Finding the pressure that gives Al2Cu5Pt (R-3m) a chosen lattice parameter c

This section looks for the pressure that gives Al2Cu5Pt (R-3m) a lattice parameter c of 20.06 Å, allowing a tolerance of 0.01 Å. The calculations were carried out with PET-OMAD-S in UPET. The calculations were limited to the settings 0, 2, 4 and 6 GPa. Any answer therefore refers to one of these values rather than to a point in between.

The search began with a run at 0 GPa, giving 20.29 Å. It is known that pressure usually shortens the lattice parameters. As the result up to this point was too high, this pointed towards 2 GPa, which gave 20.21 Å. A linear estimate based on the last two runs gives about 5.8 GPa. The nearest available setting is 6 GPa, and there the result is 20.06 Å. As this falls within the tolerance, no further runs were needed.

The following table brings together all of the runs, listed in the order they were completed.

```json
[
  {"pressure (GPa)": 0, "c (Å)": 20.29},
  {"pressure (GPa)": 2, "c (Å)": 20.21},
  {"pressure (GPa)": 6, "c (Å)": 20.06}
]
```